Goal: find which of 12 crystals that contain molybdenum has a transverse speed of sound of 3.145 km/s, within 0.060 km/s. We calculate the transverse speed of sound one candidate at a time with HSE06 in the unnamed code.

The mean nearest-neighbour distances of the candidates come from earlier calculations and are listed below.

| candidate | structure | mean nearest-neighbour distance (Å) |
|---|---|---|
| NbWMo2 | F-43m | 2.75 |
| TaNb2Mo3 | P4/mmm | 2.77 |
| MoAs | NiAs type | 2.54 |
| Nb5WMo4 | P4/mmm | 2.77 |
| Ta3MoC4 | Pmmm | 2.20 |
| NbMoSi | P-62m | 2.55 |
| V2FeMo | Heusler | 2.55 |
| Al2W3Mo3 | R32 | 2.54 |
| NbMo3 | Fm-3m | 2.74 |
| TiMoN | Imma | 2.03 |
| CoMo2 | I4/mcm | 2.47 |
| VMo7 | P4/mmm | 2.69 |

Among crystals that contain molybdenum, a larger mean nearest-neighbour distance mostly goes with a lower transverse speed of sound, according to earlier results. The search uses this to pick candidates.

Ta3MoC4 goes first, with a transverse speed of sound of 4.246 km/s. Since the value is too high, we try VMo7, which has a larger mean nearest-neighbour distance (2.69 Å). Result: 3.640 km/s. That is too high, so we move to a crystal with a larger mean nearest-neighbour distance: TaNb2Mo3, at 2.77 Å. It gives 2.452 km/s. The linear estimate from the last two results points to a mean nearest-neighbour distance near 2.72 Å. The closest remaining candidate is NbMo3, at 2.74 Å. Result: 3.396 km/s. We need a lower value and turn to NbWMo2, with a larger mean nearest-neighbour distance of 2.75 Å. It returns 3.115 km/s. That settles it. This crystal is the one sought, found after five runs.